# Searching among crystals that contain tin for a wanted formation energy

Among 13 crystals that contain tin, I searched for the one whose formation energy is -0.94 eV/atom, with a tolerance of 0.10 eV/atom. I calculated the formation energy for each candidate in turn using PBEsol in Quantum ESPRESSO 7.5. The table below lists the volume per atom of each candidate, taken from earlier calculations.

| candidate | structure | volume per atom (Å³) |
|---|---|---|
| WSnO5 | C2 | 11.881 |
| TiSnSeO2 | Pmm2 | 17.227 |
| Au2SnPbTe4 | I-4 | 35.236 |
| Ni3Pt3Sn2 | P-4m2 | 14.358 |
| YPd2Sn | Heusler | 18.727 |
| Sn2SeS | P4/mmm | 24.977 |
| LaYSn6 | Fm-3m | 25.738 |
| Pd3Sn | Cu3Au type | 15.714 |
| Ca3Ti2SnO9 | P4/mmm | 11.917 |
| Ti2SnPbO6 | P4/mmm | 11.927 |
| CuAuSn2 | P-31m | 20.452 |
| Ba3ZrSn2O9 | P-3m1 | 14.257 |
| SnH5CI3N2 | Amm2 | 20.480 |

For crystals that contain tin, earlier results suggest that the formation energy is mostly higher when the volume per atom is larger. I used this rule to pick candidates. My first calculation was for LaYSn6, with a result of -0.58 eV/atom. Because the result was too high, I looked for a smaller volume per atom and chose Sn2SeS at 24.977 Å³. I got -0.44 eV/atom. Against my expectation, Sn2SeS moved the result away from the target. So other things besides the volume per atom must play a role, and I carried on. Since the result was above the target, I moved to a smaller volume per atom and tried SnH5CI3N2 (20.480 Å³), which gave -0.46 eV/atom. This was too high, so I chose a crystal with a smaller volume per atom next: TiSnSeO2, whose volume per atom is 17.227 Å³. It gave -1.66 eV/atom. A straight line through the last two results puts the target at a volume per atom of about 19.179 Å³. Of the candidates left, YPd2Sn (18.727 Å³) comes nearest, and it gave -0.90 eV/atom. So this is the crystal I was searching for, and I stopped at this point.